## The strain normal to the plane of Al4GaInN6 (Cm) as a function of biaxial strain in the (100) plane

The aim here is to find the biaxial strain in the (100) plane that gives Al4GaInN6 (Cm) a strain normal to the plane of -1.0 %, within 0.1 %. I ran the calculations with PBEsol in VASP. Runs can be done at -1.6, -0.8, +0.8 and +1.6 % and at no other setting.

The first run, at +0.8 %, gave -0.6 %.

The value so far is too high. Since a crystal that is stretched in a plane usually gets thinner across it, I moved to +1.6 %, which gave -1.2 %. This search ended without a match. +0.8 % and +1.6 % are next to each other among the available settings, and their results enclose -1.0 %, yet both fall outside the tolerance. I record +1.6 % as the closest, with -1.2 %. Interpolating linearly between them puts the target at about +1.33 %.